### The density of crystals that contain chlorine: looking for a target value

The question in this section is which of 10 crystals that contain chlorine has a density of 2.586 g/cm³, to within 0.090 g/cm³. The density was calculated one candidate at a time with PET-MAD-S 1.6 in UPET.

The following table lists the known mean atomic mass of each candidate.

| candidate | structure | mean atomic mass (u) |
|---|---|---|
| Mg2PCl | P3m1 | 29 |
| Cs4SnPbCl12 | P4/mmm | 71 |
| Li6CdCl8 | Fm-3m | 29 |
| CsTlICl | P4mm | 125 |
| Rb2TiCl6 | Fm-3m | 48 |
| In2BrCl | P4/mmm | 86 |
| Cs2BrCl | P4mm | 95 |
| Rb2YAuCl6 | Fm-3m | 67 |
| Cu2ICl | P3m1 | 72 |
| Mg2AsCl | R3m | 40 |

In earlier results for crystals that contain chlorine, the mean atomic mass and the density mostly rise together, with a higher mean atomic mass going with a higher density, and this guided the choice. The first candidate is Cs2BrCl, and its density comes out as 4.191 g/cm³. Since the result is too high, I moved to Rb2TiCl6, whose mean atomic mass is lower at 48 u, and this gives 2.854 g/cm³. A linear estimate based on the last two results suggests a mean atomic mass of about 39 u. Of the remaining crystals, Mg2AsCl (40 u) lies nearest to this, and its result is 2.501 g/cm³. This is within the tolerance, so this crystal is the one that was being looked for.